## Search among crystals of three elements for a given isotopically pure lattice thermal conductivity at 300 K

Which of 9 crystals of three elements has an isotopically pure lattice thermal conductivity at 300 K of 53 W/(m K), within 3 W/(m K)? Candidates are calculated one at a time with PET-OMat-S in UPET 0.3.1. The mean atomic mass is available for all candidates beforehand:

```
candidate	structure	mean atomic mass (u)
ScPdSb	half-Heusler	91
NaRhO2	R-3m	39
Al4Sb3P	P-43m	63
ZnGeN2	I-42d	42
Ga2InN3	I-4m2	49
InTlS2	R-3m	96
AlB2N3	I-4m2	15
Cd4SeS3	P-43m	78
Al3P2N	Cmc2_1	26
```

In earlier results on crystals of three elements, mean atomic masses and isotopically pure lattice thermal conductivities at 300 K mostly move in opposite directions, a higher mean atomic mass going with a lower isotopically pure lattice thermal conductivity at 300 K. The search relies on this. The search starts with InTlS2, whose isotopically pure lattice thermal conductivity at 300 K comes out as 1 W/(m K). The result lies below the target, so the search moves to a lower mean atomic mass. Al4Sb3P, at 63 u, gives 31 W/(m K). The last two results give a linear estimate of about 39 u for the mean atomic mass, so NaRhO2, at 39 u, is next. It gives 31 W/(m K). Next, with a lower mean atomic mass: Al3P2N (26 u), giving 51 W/(m K). This is the crystal being looked for. The search ends after four runs.